### Matching a wanted ionisation energy within a set of films that contain sulfur

Using VASP with PBEsol, we calculate the ionisation energy of 11 films that contain sulfur one at a time, until one reaches 6.3 eV within 0.1 eV.

For reference, we list the band gap of each candidate. These values come from earlier calculations.

| candidate | crystal structure | film | band gap (eV) |
|---|---|---|---|
| GeSnS2(010) | Cm | 5.9 Å | 0.43 |
| LiZnPS4(100) | I-4 | 5.7 Å | 2.67 |
| MnZnS2(11-20) | P3m1 | 5.8 Å | 0.41 |
| HgS(10-10) | P6_3mc | 10.8 Å | 0.00 |
| ZrTiS4(010) | P2_1/m | 7.3 Å | 0.93 |
| Zn3S2O(10-10) | – | 10 Å, O at the surface | 1.67 |
| BaSn2PbS4(010) | C2/m | 8.4 Å | 1.43 |
| Zn2SeS(10-10) | P6_3mc | 6.7 Å | 1.74 |
| Pb4TeSe2S(110) | P4mm | 9.2 Å | 0.47 |
| CdHgSeS(11-20) | P3m1 | 6.4 Å | 1.52 |
| NaYbS2(11-20) | R-3m | 7.7 Å | 2.52 |

For films that contain sulfur, earlier results suggest a simple trend: the band gap and the ionisation energy tend to rise together, so a larger band gap mostly means a higher ionisation energy. We let this trend guide the search.

The first candidate is ZrTiS4(010), and its ionisation energy comes out as 6.0 eV.

This is too low, so we turn to a crystal with a larger band gap: BaSn2PbS4(010), whose band gap is 1.43 eV. It gives 4.0 eV.

The calculation for BaSn2PbS4(010) moved away from the target. This shows that the band gap is not the only thing that counts, and we continue. We are below the target, and a crystal with a larger band gap comes next: LiZnPS4(100), at 2.67 eV. Its result is 6.3 eV.

Since this falls within the tolerance, this crystal is the answer, found after three runs.